This page records a search among 14 crystals that contain nickel for a maximum zone-centre phonon frequency without LO shift of 256.5 cm⁻¹, with a tolerance of 10.0 cm⁻¹. Each candidate is calculated in turn with SevenNet-0 in SevenNet 0.13.0.

From previous calculations, the mean nearest-neighbour distance of each candidate is as follows.

| candidate | structure | mean nearest-neighbour distance (Å) |
|---|---|---|
| K2CoNiO4 | P-3m1 | 2.19 |
| FeCo3Ni3Pd | P-4m2 | 2.49 |
| NiCu5Sn2 | Pmm2 | 2.62 |
| CoNi2Pt | Pmm2 | 2.53 |
| NiPtMo2 | Pmm2 | 2.70 |
| Ni2Pt2SiGe3 | Pm | 2.42 |
| MnNiPtRu | Pmmm | 2.58 |
| NiCuPt2 | P-6m2 | 2.67 |
| La2NiSiO6 | P4/mmm | 2.00 |
| FeNiF4 | Cmmm | 2.02 |
| NiPtSiGe | Pmn2_1 | 2.39 |
| InNiCuPd | Pmmm | 2.66 |
| Ni2CuAg3Sn2 | P-4m2 | 2.75 |
| NiCuIr2 | P-6m2 | 2.55 |

In earlier work on crystals that contain nickel, the maximum zone-centre phonon frequency without LO shift has generally been lower where the mean nearest-neighbour distance is larger, so we pick candidates with that in mind. We start with MnNiPtRu, which gives 217.2 cm⁻¹. Too low, then, so we look for a smaller mean nearest-neighbour distance and pick CoNi2Pt (2.53 Å). The result is 253.5 cm⁻¹. This is the crystal in question, found after two runs.